### Matching a target band gap within a set of crystals with the zinc-blende structure

Search among 11 crystals with the zinc-blende structure for a band gap of 4.4 eV, within 0.1 eV. Method: LDA in the unnamed plane-wave code, one candidate per run. The table below lists the shortest interatomic distance of every candidate, taken from earlier calculations.

| candidate | shortest distance (Å) |
|---|---|
| CdS | 2.493 |
| ZnS | 2.294 |
| BAs | 2.049 |
| InSb | 2.793 |
| ZnSe | 2.411 |
| GaN | 1.929 |
| BN | 1.550 |
| InAs | 2.609 |
| BeSe | 2.200 |
| InP | 2.523 |
| HgTe | 2.787 |

Among crystals with the zinc-blende structure, a larger shortest interatomic distance mostly goes with a smaller band gap, according to earlier results. The search uses this.

1. The first candidate is InAs, with a band gap of 0.0 eV.
2. Below target. BN, whose shortest interatomic distance is smaller at 1.550 Å, gives 4.4 eV.

This is the crystal that was sought. The search ends.